# The minimum direct gap of crystals of three elements and a search for a target value

There are 8 crystals of three elements to choose from. The aim is a minimum direct gap of 3.284 eV, within 0.100 eV. Candidates are calculated one after the other with PW91 in GPAW. Before these calculations, the structures were relaxed with another method. That method was PBE.

The table below lists the mean atomic mass of each candidate. These values are already known.

```json
[
  {"candidate": "Sc2GaN3 (P-3m1)", "mean atomic mass (u)": 33.61},
  {"candidate": "ZrTiS4 (P2_1/m)", "mean atomic mass (u)": 44.56},
  {"candidate": "GaBO3 (R-3c)", "mean atomic mass (u)": 25.71},
  {"candidate": "LiNbO3 (R3c)", "mean atomic mass (u)": 29.57},
  {"candidate": "ZrTiSe4 (P2_1/m)", "mean atomic mass (u)": 75.83},
  {"candidate": "TiSnO3 (R-3)", "mean atomic mass (u)": 42.91},
  {"candidate": "NbInO4 (P2/c)", "mean atomic mass (u)": 45.29},
  {"candidate": "Zn3CdF8 (Pm-3m)", "mean atomic mass (u)": 38.38}
]
```

Earlier results for crystals of three elements help here. In them, mean atomic mass and minimum direct gap mostly move in opposite directions. The choice of candidate follows from this.

The first candidate is GaBO3. Its minimum direct gap comes out at 3.711 eV.

The value is too high. We therefore choose a crystal with a higher mean atomic mass. That crystal is Sc2GaN3, with 33.61 u. It gives 2.040 eV.

A linear estimate suggests a mean atomic mass of about 27.73 u. No remaining candidate is closer to this than LiNbO3, at 29.57 u. The calculation gives 3.548 eV.

The guiding rule and the results so far point to a mean atomic mass between 29.57 u and 33.61 u. Among the untried candidates, none falls in this interval. The search therefore ends here. Of all the results, LiNbO3's value of 3.548 eV came closest.